The question for Mn2P2O7 (C2/m) is at which biaxial strain in the (100) plane its volume per atom reaches 11.203 Å³, within 0.010 Å³. We are answering it with LDA calculations in GPAW. The available settings are -1, -0.5, 0, +0.5 and +1 %, and nothing in between can be run.

At −0.5 %, the starting point, the result is 11.013 Å³. So far the result is too low. Since stretching a crystal usually gives it more volume, we moved to +0.5 % next, and that gave 11.144 Å³.

Drawing a straight line through the last two results puts the target near +0.95 %. We ran the closest available setting, +1 %, and got 11.209 Å³. We are now within the tolerance of the target, so no further runs are needed. In total the search took three runs.